The task is to find which of 12 crystals of space group I4/mmm that contain cadmium has a density of 8.39 g/cm³, give or take 0.20 g/cm³. Each candidate is calculated in turn with r2SCAN, using VASP. The following table shows the mean atomic mass of each candidate, a property available before the search begins.

| candidate | mean atomic mass (u) |
|---|---|
| K5Cd2As3 | 64.5 |
| Cd4CCl4 | 67.1 |
| Ba2CdN2 | 83.0 |
| ZrCd3 | 107.1 |
| Cs5Cd2As3 | 111.4 |
| Cs2Cd2Br5Cl | 92.6 |
| Rb5Cd2As3 | 87.7 |
| Cd4Ag5 | 109.9 |
| K2CdCl4 | 47.5 |
| Na5Cd2As3 | 56.5 |
| Cd4Bi2O | 126.2 |
| BaCdSb2 | 123.3 |

The choice of candidates is guided by what earlier results show for crystals of space group I4/mmm that contain cadmium: a higher mean atomic mass usually comes with a higher density.

For Cd4CCl4, tried first, the density is 5.73 g/cm³. Too low, so we move to a higher mean atomic mass. The choice is ZrCd3, whose mean atomic mass is 107.1 u, and its result is 8.44 g/cm³. The value now falls within the accepted range around the target, so this is the crystal the search was after.